To answer at which pressure the density of TiSiP2I2 (Pm) reaches 4.62 g/cm³ within 0.02 g/cm³, runs with rev-vdW-DF2 in VASP are carried out. Only the settings 0, 0.5, 1 and 2 GPa were available for the runs.

With 0 GPa as the first setting, the result is 4.24 g/cm³. It is known that pressure raises the density. With the present value too low, the next run therefore uses 1 GPa, which yields 4.45 g/cm³. A straight line through the last two runs reaches the target at about 1.81 GPa. The nearest available setting is 2 GPa, and it gives 4.62 g/cm³. With this value inside the tolerance, the search is complete after three runs.